### Finding the share of Se replaced by S that gives PbSe (rock salt) a chosen volume per atom

Calculations with PBEsol in Quantum ESPRESSO 7.5 seek the share of Se replaced by S at which the volume per atom of PbSe (rock salt) equals 28.4 Å³, within 0.1 Å³. Calculations are available only at 0, 25, 50, 75 and 100 %.

At 50 %, the first result is 27.1 Å³.
This lies below the target. To find the direction, a run at 25 % follows. It yields 27.7 Å³.
The step went in the right direction but fell short. At 0 %, further along, the value is 28.4 Å³.
The value is within the tolerance of the target, so the search stopped.